### Locating a crystal with a chosen band gap among crystals that contain sulfur

We searched 10 crystals that contain sulfur for a band gap of 2.6 eV (within 0.1 eV). The band gap of each candidate was computed in turn with PBE0@PBE in GPAW. Structural relaxation was carried out separately, with r2SCAN, ahead of these calculations.

For guidance we list the known mean atomic mass of each candidate:

| candidate | mean atomic mass (u) |
|---|---|
| Si2GeSnS8 (P3) | 42.00 |
| Mg6TeSO12 (R-3) | 24.87 |
| CaZn6CdS8 (P-42m) | 50.08 |
| MgPbSeS (Pmm2) | 85.63 |
| Cd6Te4SeS (P3) | 107.99 |
| ZnCd9Hg2S12 (Cm) | 77.62 |
| Si2Sn2SO7 (Cm) | 36.47 |
| AgGaS2 (I-42d) | 60.43 |
| MgCd2Te2S (Imm2) | 89.40 |
| SrS (rock salt) | 59.84 |

In earlier results for crystals that contain sulfur, candidates with a higher mean atomic mass mostly had a smaller band gap, so we let the mean atomic mass steer the search.

For MgPbSeS, the first candidate, we obtain 1.9 eV.

To bring the result up, we pick a crystal with a lower mean atomic mass, namely ZnCd9Hg2S12 (77.62 u), and obtain 2.6 eV.

This is close enough to 2.6 eV to satisfy the tolerance, and we take this crystal as the result.